Picking a crystal from crystals that contain niobium by its minimum direct gap

In this example we had 9 crystals that contain niobium and wanted to find one with a minimum direct gap of 0.44 eV, within 0.07 eV. We calculated the minimum direct gap with PBEsol in the unnamed code, one candidate at a time. We began by looking up the formation energy of each candidate, which earlier calculations had already provided. These values are collected here.

| candidate | structure | formation energy (eV/atom) |
|---|---|---|
| Na3NbO8 | I-42m | -1.3828 |
| Na3LiNb4O12 | C2 | -2.5306 |
| YNbO4 | P2_1 | -3.1705 |
| Ba2LaNbO6 | Fm-3m | -3.0636 |
| NbGaPb2O6 | Amm2 | -1.9145 |
| LaNbO4 | P2/c | -3.2078 |
| Nb2S5 | Pbam | -0.6336 |
| LaNbO4 | C2/c | -3.2089 |
| Li4TaNb2BiO12 | R3 | -2.3106 |

Among crystals that contain niobium, a higher formation energy had mostly gone together with a smaller minimum direct gap in earlier results. This pattern helped us decide which candidate to try.

Our first calculation was for YNbO4, which gave 2.91 eV.

Since the value was too high, the next candidate needed a higher formation energy. We took Na3NbO8 (-1.3828 eV/atom), which gave 2.75 eV.

Too high. We moved to a crystal with a higher formation energy and chose Nb2S5, at -0.6336 eV/atom. Its result was 0.40 eV.

The value lay within the tolerance, so this crystal was the one, and the search was complete after three runs.